Which of these 11 crystals with the Heusler structure reaches a minimum optical phonon frequency of 93.77 cm⁻¹, to within 4.00 cm⁻¹? To find out, we run PET-OMat-S calculations in UPET 0.3.1, one crystal after another. Each candidate's mean nearest-neighbour distance is known from previous calculations and is listed below.

```
candidate,mean nearest-neighbour distance (Å)
Ni2AgGe,2.5844
InNi2Ag,2.6736
LaMgAg2,3.1435
Ca2HgSb,3.3221
MnNi2Sb,2.6203
NaSrIn2,3.4029
TiCo2Mo,2.5963
Al2CoRu,2.5421
MnAg2Sn,2.8962
In2CoCu,2.7542
ZnNi2Ge,2.5162
```

For crystals with the Heusler structure, earlier calculations suggest that as mean nearest-neighbour distance rises, minimum optical phonon frequency tends to fall. The choice of the next candidate follows this trend.

For InNi2Ag, the first candidate, we get 137.78 cm⁻¹. Above target. Going to a larger mean nearest-neighbour distance, we calculate MnAg2Sn (2.8962 Å) and get 95.25 cm⁻¹. The result lies within the tolerance, which makes this crystal the answer.